The biaxial strain in the (001) plane at which GeSe2 (I-42d) has the wanted volume per atom

I looked for the biaxial strain in the (001) plane at which the volume per atom of GeSe2 (I-42d) hits 28.58 Å³ (tolerance 0.03 Å³), using r2SCAN in the unnamed code. Runs are only available at 0, +0.8, +1.6 and +2.4 %.

A first run at 0 % gives 28.20 Å³. So far the result is too low. Because stretching a crystal usually gives it more volume, the setting moves to +1.6 %, which gives 28.60 Å³.

That is within the tolerance, so the search stops here. For exactly 28.58 Å³, interpolation gives about +1.520 %.